**Following the volume per atom of CoNi2Si6 (I4/mmm) as the strain along [100] under uniaxial stress changes, up to the target value**

We want the strain along [100] under uniaxial stress at which CoNi2Si6 (I4/mmm) has a volume per atom of 13.09 Å³, give or take 0.01 Å³. To find it we run PBE calculations with CP2K. Now, runs can be done at -1, 0, +1 and +2 %, but not at any other setting.

The first run is at 0 %, and it comes out at 13.15 Å³. The value so far is too high, and since stretching a crystal usually gives it more volume, the next setting to try is -1 %, which gives 13.09 Å³. That result is within the tolerance, and the search ends.